## Finding a crystal with a set bulk modulus among crystals of space group Pm-3m

This part of the report searches 13 crystals of space group Pm-3m for one with a bulk modulus of 114.3 GPa, within 6.0 GPa, and the bulk modulus of each candidate is calculated in turn with PBEsol in Quantum ESPRESSO. From earlier calculations, the mean nearest-neighbour distance is available for every candidate, as shown in the following table.

| candidate | mean nearest-neighbour distance (Å) |
|---|---|
| Na4HI3 | 3.121 |
| K3NaCl4 | 3.054 |
| Sc3SnB | 2.490 |
| Zr3InN4 | 2.297 |
| Li3AgCl4 | 2.623 |
| Zn3CdO4 | 2.203 |
| K4HF3 | 2.668 |
| Sc4Se3S | 2.667 |
| K4BrF3 | 2.894 |
| CaMg3O4 | 2.200 |
| Sc3TlN | 2.390 |
| CaMg3S4 | 2.659 |
| Sr3PCl3 | 2.976 |

Among crystals of space group Pm-3m, previous results suggest that when the mean nearest-neighbour distance is larger, the bulk modulus is mostly lower, so this relation was used to select candidates.

The first candidate is K3NaCl4, whose bulk modulus comes out as 20.2 GPa.

Since the result is too low, I chose a crystal with a smaller mean nearest-neighbour distance next, namely Li3AgCl4 (2.623 Å), and it gives 41.0 GPa.

The result is too low, which points to a smaller mean nearest-neighbour distance. The next candidate is therefore Zr3InN4, with a mean nearest-neighbour distance of 2.297 Å, and it gives 226.4 GPa.

According to a straight line through the last two results, a mean nearest-neighbour distance of about 2.494 Å should meet the target. The closest of the remaining crystals is Sc3SnB, with 2.490 Å, which gives 88.8 GPa.

From a linear estimate based on the last two results, the target lies at a mean nearest-neighbour distance of about 2.454 Å. I therefore chose Sc3TlN, the nearest remaining candidate with 2.390 Å, which gives 116.3 GPa.

That is within the tolerance, which identifies this crystal as the one being searched for.